This workflow searches 11 crystals of space group Cm for a bulk modulus of 100.1 GPa, accepting results within 4.0 GPa. Each candidate is calculated in turn with MACE-MPA-0+D3(BJ) in MACE. The formation energy of each candidate is known from earlier calculations and is listed below.

```
candidate       formation energy (eV/atom)
Al3Ga2InAs5P                         -0.36
ScAl2InS6                            -1.21
AlGa3In2N6                           -0.57
Ga3InS4                              -0.68
In2GeSnO7                            -1.79
Sc2TaNbO8                            -3.28
Ba2Zr3HfSn2O12                       -3.07
AlIn5P2N4                            -0.17
Al2SiGeO7                            -2.77
Y2SiGeO7                             -3.14
LuGa3O6                              -2.51
```

Among crystals of space group Cm, a higher formation energy has mostly gone with a lower bulk modulus in earlier results. The search uses this to decide which candidate to try.

The first candidate is ScAl2InS6, with a calculated bulk modulus of 61.2 GPa.

Since the value is too low, Al2SiGeO7 is tried next because of its lower formation energy of -2.77 eV/atom. Its result is 168.5 GPa.

A linear estimate from the last two results suggests a formation energy of roughly -1.78 eV/atom. The nearest remaining candidate is In2GeSnO7, at -1.79 eV/atom, which yields 98.7 GPa.

The value is close enough to 100.1 GPa, so this is the crystal required.